### Search among crystals that contain thallium for a target linear thermal expansion coefficient at 300 K

Using UPET and PET-OMAD-S, the linear thermal expansion coefficient at 300 K is calculated for candidates from a set of 12 crystals that contain thallium, one at a time, until a value within 0.70 ×10⁻⁶/K of 12.95 ×10⁻⁶/K is found.

Values of Debye temperature for all candidates are available from earlier calculations and are given in the table.

| candidate | structure | elastic Debye temperature (K) |
|---|---|---|
| TlBiS2 | R-3m | 189.27 |
| Y3Mg2Tl | P-3m1 | 215.12 |
| InTlTe2 | I4/mcm | 137.09 |
| Tl2Bi2Te3Se | Cm | 144.63 |
| LiTlGe | half-Heusler | 203.72 |
| Ca3Tl2Cd | P-3m1 | 199.23 |
| TlPd3 | I4/mmm | 242.85 |
| MgTl | CsCl type | 133.39 |
| YTlSe2 | R-3m | 203.02 |
| TlI | rock salt | 92.26 |
| LuTlTe2 | R-3m | 150.07 |
| GaTlAsP | R3m | 246.65 |

For crystals that contain thallium, earlier results indicate that Debye temperature and linear thermal expansion coefficient at 300 K mostly move in opposite directions: a higher Debye temperature goes with a smaller linear thermal expansion coefficient at 300 K. This relation is used to select candidates.

For TlI, the first crystal calculated, the linear thermal expansion coefficient at 300 K comes out as 39.00 ×10⁻⁶/K. Since the value exceeds the target, the search moves to a higher Debye temperature. TlPd3, at 242.85 K, gives 12.84 ×10⁻⁶/K. The search is complete: the crystal sought has been identified after two runs.